This section describes a search for the pressure at which the calculated lattice parameter b of AlB3N4 (Imm2) equals 11.365 Å within 0.070 Å. All runs used PBE+D3(BJ) as implemented in Quantum ESPRESSO. Runs are available at 0, 1.5, 3, 4.5 and 6 GPa and at no other settings.

At 0 GPa, the calculated value is 12.721 Å. Given that pressure usually shortens the lattice parameters, and that the value found so far is too high, the search continues at 3 GPa. The result there is 11.873 Å. A straight line through the last two runs reaches the target at about 4.8 GPa. The nearest available setting is 4.5 GPa, which gives 11.590 Å. A linear estimate based on the last two points places the target near 5.7 GPa. We therefore ran at 6 GPa, the closest setting available, and obtained 11.361 Å. This meets the target within the tolerance, and the search is therefore complete.